For BaSiN2 (Cmce) I looked for the share of Ba replaced by Sr that gives an effective hole mass of 0.876 mₑ, accepting a deviation of up to 0.005 mₑ. The calculations were done with PBEsol in VASP. My runs are limited to 25, 50, 75 and 100 %.

A first calculation at 50 % yields 0.798 mₑ. The value is below the target. With only one point I cannot tell which way to move, so I ran a second calculation at 25 %, which gives 0.777 mₑ. The change went the wrong way, so the next setting is 75 %, on the opposite side. It yields 0.826 mₑ. Closer, but still short of the target. Going further, to 100 %, gives 0.873 mₑ. That meets the target within tolerance. I ended the search after four runs.